**Adjustment of biaxial strain in the (0001) plane to reach a target mean nearest-neighbour distance in Mo2SeS3 (P3m1)**

The search concerns Mo2SeS3 (P3m1) and asks which biaxial strain in the (0001) plane brings its mean nearest-neighbour distance to 2.443 Å, within 0.002 Å. The answer is obtained from PBE+D3(BJ) calculations in VASP 6.6.1. Calculations are available only at -3, -1.5, 0, +1.5 and +3 %.

Starting at 0 %, the calculation gives 2.421 Å. So far the result is too low. It is known that stretching a crystal usually moves its atoms apart. The search therefore moves to +1.5 %, and the result there is 2.432 Å. A straight line through the last two runs reaches the target at about +3.0 %. The nearest available setting lies at +3 %, where the result is 2.443 Å. With this result inside the tolerance, the search is complete after three runs.